Calculations at the PBEsol level in VASP 6.6.1 were used to locate the biaxial strain in the (0001) plane at which GaInAsP (P3m1) attains a maximum zone-centre phonon frequency without LO shift of 316.77 cm⁻¹, to within 0.70 cm⁻¹. Runs can be carried out only at -2.4, -1.2, 0, +1.2 and +2.4 %, with no intermediate settings.

At −1.2 %, the initial run returns 320.78 cm⁻¹.

This is too high, and since a single run does not show which direction to take, a second run was made at −2.4 %, giving 324.75 cm⁻¹.

According to a linear estimate from the last two runs, the target is reached at about 0.0 %. At 0 %, the closest available setting, we find 317.04 cm⁻¹.

The result lies close enough to 316.77 cm⁻¹ to fall within the tolerance, and no further runs are needed.